For Si (C2/m), we search for the share of Si replaced by Ge that gives a volume per atom of 23.9 Å³ within 0.1 Å³. The runs use r2SCAN in GPAW. Calculations are available only at 0, 37.5, 62.5, 75 and 100 %.

A first run at 0 % yields 21.0 Å³.

The search began at an end of the available settings. That result falls short of the target. The next candidate is 37.5 %, on the only side left. It yields 22.0 Å³.

The value moved the right way but not far enough. Going on to 62.5 % gives 22.7 Å³.

The change was in the right direction but too small. We go further, to 75 %, and obtain 23.1 Å³.

A straight line through the last two runs reaches the target at about 100 %. The nearest available setting is 100 %. It gives 23.9 Å³.

This is within the tolerance of the target, so the search stops.